## Matching a wanted bulk modulus among crystals that contain aluminium

Which of 13 crystals that contain aluminium has a bulk modulus of 102.64 GPa, within 7.00 GPa? We calculate the bulk modulus of one candidate at a time with PBE in VASP 6.6.1. The following table collects the volume per atom of each candidate, as known from earlier calculations.

```
candidate  structure  volume per atom (Å³)
NbAlC2          R-3m                10.544
AlGa3P4        P-4m2                20.855
TiAl2Co2      I4/mmm                13.408
AlCoAgPt        P4mm                14.437
Al2CuAg         Imm2                15.369
AlGaIn2P4      P-4m2                23.482
AlB2N3         I-4m2                 7.391
Al3GaSb3P       Amm2                27.562
LaAl2BiO6     P4/mmm                10.992
AlAg            R-3m                16.965
Sc2AlN3        I-4m2                13.252
AlRh       CsCl type                13.520
NbAlB4          Pmmm                 8.865
```

Among crystals that contain aluminium, a larger volume per atom mostly goes with a lower bulk modulus, according to earlier results. The search uses this to pick its next candidate. The first candidate is TiAl2Co2, and its bulk modulus comes out at 140.94 GPa. To bring the value down, we try AlAg, with a volume per atom of 16.965 Å³, which is larger. It returns 88.03 GPa. The last two results, joined by a straight line, suggest a volume per atom of about 15.983 Å³. Among those left, Al2CuAg (15.369 Å³) fits best. Its result is 100.42 GPa. With that, the search finds its crystal and ends.